Here we have 12 crystals that contain germanium, and we want the one whose formation energy is -2.284 eV/atom, within 0.100 eV/atom. We'll compute formation energy candidate by candidate with PBEsol in ABINIT 10.8.3.

Let's start from what we have: the volume per atom of every candidate, known from earlier calculations.

| candidate | structure | volume per atom (Å³) |
|---|---|---|
| GeBi2Se4 | I-4m2 | 26.9 |
| Ba6SiGeO10 | I-42m | 16.7 |
| HfGeO4 | R-3m | 9.9 |
| K2GeSnO4 | C2 | 16.9 |
| GeSnPb7C7 | P3m1 | 19.5 |
| GeSe | rock salt | 21.5 |
| Hf3Ge3N8 | R-3m | 11.6 |
| ZnCu2GeTe4 | I-4 | 26.6 |
| HfGe2SnO8 | I-4 | 10.3 |
| ZrHfGeSnO8 | Pm | 11.7 |
| Mg2GeSnO6 | R3 | 10.4 |
| Na2GeTeO6 | R3 | 12.2 |

For crystals that contain germanium, a larger volume per atom has mostly gone with a higher formation energy in earlier results, so that's a useful guide here.

1. First up is HfGe2SnO8: -2.157 eV/atom.
2. Since the result is above the target, we pick HfGeO4 with its smaller volume per atom of 9.9 Å³. That gives -2.287 eV/atom.

This crystal fits, and the search ends after two runs.